Screening crystals of two elements to match a target maximum lasting d-shell moment

Which of 9 crystals of two elements had a maximum lasting d-shell moment of 1.5 μB, within 0.1 μB? To find out, we calculated the maximum lasting d-shell moment of one candidate at a time, using PBEsol+DMFT in w2dynamics 1.1.5 on the bands of Quantum ESPRESSO 7.5. Before these calculations, the crystal structures had been relaxed with r2SCAN. The DMFT results are for the paramagnetic state at 600 K.

The following table shows the maximum instantaneous d-shell moment for each candidate, taken from earlier calculations.

| candidate | max. instantaneous moment of a d shell (μB) |
|---|---|
| FeO (rock salt) | 3.87 |
| V7Ir (I4/mmm) | 1.90 |
| TiAl5 (R-3c) | 1.70 |
| Mn3Si (Cu3Au type) | 2.89 |
| Ni4W (I4/m) | 1.04 |
| CoMo (CsCl type) | 1.83 |
| Al5Ru (I4/mcm) | 1.35 |
| PtRh (P4/mmm) | 1.31 |
| NbPd (P4/nmm) | 1.76 |

We used a trend seen in earlier results for crystals of two elements: those with a larger maximum instantaneous d-shell moment mostly had a larger maximum lasting d-shell moment. This guided which candidate we picked.

Our first calculation was for FeO, which gave 3.8 μB. This was too high, so next we chose a crystal with a smaller maximum instantaneous d-shell moment: V7Ir, whose maximum instantaneous d-shell moment is 1.90 μB. It gave 0.3 μB. From a linear estimate through the last two points, the target lay near a maximum instantaneous d-shell moment of 2.58 μB. The nearest candidate left was Mn3Si, with 2.89 μB. Its result was 2.4 μB. After three runs, the search ended without finding the crystal. The results, together with the rule we followed, put its maximum instantaneous d-shell moment between 1.90 μB and 2.89 μB. None of the remaining candidates lay in that window. The nearest value we obtained was 2.4 μB, for Mn3Si.